# The maximum atomic spin moment of AlInFe2Cu2 (P-6m2) as a function of the pressure

Using PBE in GPAW 26.7.0, we seek the pressure for which the maximum atomic spin moment of AlInFe2Cu2 (P-6m2) comes to 2.363 μB, allowing a tolerance of 0.009 μB. Runs were possible at 0, 2.5, 5 and 10 GPa and at no other settings, which limits the question to these points.

At 10 GPa, the initial run gives 2.170 μB. With the first run at a limit of the range and its value too low, the search could move in one direction only. It turned next to 2.5 GPa, and the result was 2.306 μB. From the last two runs, a linear estimate puts the target at roughly -0.6 GPa. At 0 GPa, the closest setting available, the result is 2.360 μB. The value is therefore acceptable, and the search concludes after three runs in total.